Among 11 crystals of three elements, we are looking for one whose minimum direct gap is 1.283 eV, to within 0.100 eV. Each candidate is calculated in turn with rVV10 in Quantum ESPRESSO 7.5.

Here are the values of formation energy for the candidates, known from earlier calculations.

```
candidate,structure,formation energy (eV/atom)
CdH6C2,P2_1/c,-0.05
Sc2Ge2Se5,P-3m1,-1.00
B6SbN5,R32,-0.34
ScAlN2,R-3m,-1.61
Pb2SeS,P4/nmm,-0.63
WMoSe4,P-6m2,-0.53
NaYF4,R-3m,-3.82
SiPbP2,R3m,0.06
CaZnCl4,P2/m,-1.92
B6AsN5,R32,-0.68
SnPb2I6,P-3m1,-0.96
```

When choosing among crystals of three elements, it helps that a higher formation energy has mostly gone with a smaller minimum direct gap in earlier results for such crystals. We let this guide the search.

1. The first candidate is Pb2SeS, and its minimum direct gap comes out at 0.367 eV.
2. The result is below the target. We therefore move to a lower formation energy and try SnPb2I6 (-0.96 eV/atom), which gives 1.780 eV.
3. Joining the last two results with a straight line points to a formation energy of about -0.84 eV/atom. Among the remaining crystals, B6AsN5 is closest with -0.68 eV/atom. It yields 1.650 eV.

After three runs, we have to stop here. The results and the search rule point to a formation energy somewhere from -0.68 eV/atom to -0.63 eV/atom, and no candidate we have not yet tried lies in that window. The nearest we came was B6AsN5's value of 1.650 eV.